## Setting pressure to reach a given transverse speed of sound in CdSe (wurtzite)

Task: find the pressure at which the transverse speed of sound of CdSe (wurtzite) reaches 1.39 km/s, within 0.01 km/s. Calculations with PBEsol in VASP 6.6.1. Runs are available only at 0, 1, 2 and 4 GPa.

Run 1, at 0 GPa: 1.62 km/s.

Result of the first run is above the target. That run already sat at the limit of the range, so the search can only move one way. 1 GPa gives 1.56 km/s.

From a linear fit to the last two runs, target near 3.8 GPa. Closest setting 4 GPa gives 1.39 km/s.

This is within the tolerance around the target of 1.39 km/s, so the search ends here after three runs.